**Finding a crystal with a target degree of spin polarisation near the Fermi level among crystals that contain titanium**

This section identifies a crystal among 13 crystals that contain titanium whose degree of spin polarisation near the Fermi level equals 102 % within 4 %. Each candidate is calculated in turn with PBEsol in VASP. For each candidate, the mean nearest-neighbour distance is known from earlier calculations, as the following table shows.

```
candidate   structure  mean nearest-neighbour distance (Å)
TiGa2          P6/mmm                               2.5948
TiAlRu           I4mm                               2.5976
TiIn2CoN4       P-6m2                               2.0229
TiAgPt2        P4/mmm                               2.7638
ZrTi2CrC4        C2/m                               2.1340
LuTiAl2O6      P4/mmm                               1.9544
Cs2HfTiBr6      P-3m1                               2.8820
TiMnRh2       Heusler                               2.6248
TiMnSi2          P2_1                               2.3619
TiAl5             R32                               2.7508
TiCrCN            R3m                               2.0473
ZrTiMo2N4        P3m1                               2.1442
La2TiMnO6       Fm-3m                               2.0669
```

The choice of candidates follows a trend seen in earlier results for crystals that contain titanium. In these, a larger mean nearest-neighbour distance usually comes with a lower degree of spin polarisation near the Fermi level.

Our first calculation, for La2TiMnO6, gives 96 %. A smaller mean nearest-neighbour distance should raise the result, so we calculate TiIn2CoN4, with 2.0229 Å, and find 58 %. The result for TiIn2CoN4 moves away from the target, against the rule of thumb, so the mean nearest-neighbour distance is not all that counts. We continue the search. To bring the value up, we move to LuTiAl2O6, which has a smaller mean nearest-neighbour distance (1.9544 Å). Its result is 100 %. The search ends with LuTiAl2O6, whose value of 100 % matches 102 % within the tolerance.